## Identifying a crystal with a chosen shear modulus among crystals that contain calcium

The shear modulus is to be calculated, candidate by candidate, for 9 crystals that contain calcium until one matches 8.6 GPa within 2.0 GPa. All runs use r2SCAN in the unnamed code.

The candidates and their volume per atom, as obtained in earlier calculations, are:

| candidate | volume per atom (Å³) |
|---|---|
| Ca2Mg4Te5S (C2/m) | 26.8 |
| CaSn3Se4 (Pm-3m) | 27.1 |
| CaMnF6 (Fm-3m) | 16.6 |
| CaWO4 (I4_1/amd) | 15.0 |
| BaCaLi2Bi2 (P-3m1) | 29.5 |
| CaLi (CsCl type) | 32.1 |
| Ca2In2O5 (Pmm2) | 15.5 |
| BaCaSn2O6 (P4/mmm) | 13.5 |
| Ca3TaO4 (Pm-3m) | 12.5 |

The choice of the next candidate follows a trend seen in earlier results for crystals that contain calcium: a larger volume per atom mostly accompanies a lower shear modulus.

First, CaMnF6 is calculated, yielding 25.7 GPa. Too high: the next candidate needs a larger volume per atom. Ca2Mg4Te5S, at 26.8 Å³, yields 28.4 GPa. The rule of thumb fails for Ca2Mg4Te5S, whose result moved away from the target. The volume per atom alone does not decide the outcome. To lower the result, the search moves to a larger volume per atom with CaLi (32.1 Å³), which gives 8.5 GPa. The search concludes with this crystal, which matches the target.